I wanted to find the biaxial strain in the (0001) plane at which InAs (wurtzite) has an in-plane stress of -1.7 GPa, give or take 0.3 GPa, and used PBE in VASP 6.6.1 to get there. Keep in mind that I can only compute at -3, -1.5, +1.5 and +3 %.

My first run was at +1.5 %, which gives 1.5 GPa. So far the value is too high. We know that more stretching needs more tensile stress, so the next setting I tried was -3 %. It gave -3.5 GPa. Fitting a straight line to the last two points puts the target near -1.4 %, so I ran the closest available setting, -1.5 %, and got -1.7 GPa. That meets the target within the tolerance, after three runs.